# The pressure required for a set density in HgRuP2 (R3m)

Problem: find the pressure for which the density of HgRuP2 (R3m) equals 7.25 g/cm³ within a tolerance of 0.02 g/cm³. Calculations use PBE in VASP 6.6.1. Consider only 0, 1.5, 3 and 6 GPa, since runs at any other setting are not possible here.

A first calculation at 0 GPa gives 7.13 g/cm³. With the value too low, the next setting is chosen on the side indicated by the fact that pressure raises the density. This is 3 GPa, and the result is 7.36 g/cm³. From the last two runs, a linear estimate gives 1.6 GPa. The run at the nearest setting, 1.5 GPa, yields 7.25 g/cm³. The result is within the tolerance of the target value, so no further run is needed. The search took three runs.